### Adjusting thickness of a film with (010) faces to reach a chosen mean nearest-neighbour distance in TiSiGe (Fdd2)

Which thickness of a film with (010) faces brings the mean nearest-neighbour distance of TiSiGe (Fdd2) to 2.6289 Å, within 0.0020 Å? Calculations with CHGNet 0.3.0, done in the chgnet package, settle this. The choice of setting is limited to 4.3, 6.4, 8.5 and 10.7 Å.

First run at 4.3 Å. Result: 2.6429 Å.

The first run used a setting at one end of the range. Its value was too high. Only settings on one side remain. The next run uses 8.5 Å. It gives 2.6104 Å.

The results at 4.3 Å and 8.5 Å bracket the target. So 6.4 Å is next. Result: 2.6279 Å.

This is within the tolerance. The search ends.